Which of 13 crystals of space group I-4m2 has an effective hole mass of 0.15 mₑ, within 0.03 mₑ? We answer this by calculating candidates one by one with PBEsol in the unnamed plane-wave code.

For each candidate the band gap is already known from earlier calculations. These values are collected below.

```
candidate   band gap (eV)
Li2ScInO4             3.0
Ga2InN3               0.7
MgZn4S5               2.2
TaSbO4                0.6
Zn3Hg2SeS4            0.3
Ga2CuPS2              0.4
Al2GaSb2P             0.3
Be4CdTe5              1.6
Al2CuAsSe2            0.7
HfTiSi2S8             0.9
Al2CuAsS2             0.9
AlGa4P5               1.4
Al2CuAsTe2            0.8
```

Since earlier results for crystals of space group I-4m2 show that a larger band gap mostly goes with a larger effective hole mass, this trend serves as a guide in the search.

Starting with Li2ScInO4, we obtain 0.85 mₑ.

Being above the target, this points to a smaller band gap, so we try Al2CuAsTe2 at 0.8 eV. It yields 0.24 mₑ.

Since the result is too high, we move to TaSbO4, whose band gap of 0.6 eV is smaller. Its result is 0.59 mₑ.

The result for TaSbO4 moved away from the target, against the rule of thumb, so the band gap is evidently not all that matters. Since the result is too high, we move to Zn3Hg2SeS4, whose band gap of 0.3 eV is smaller. Its result is 0.15 mₑ.

The result agrees with 0.15 mₑ within the tolerance, so this is the crystal that was sought.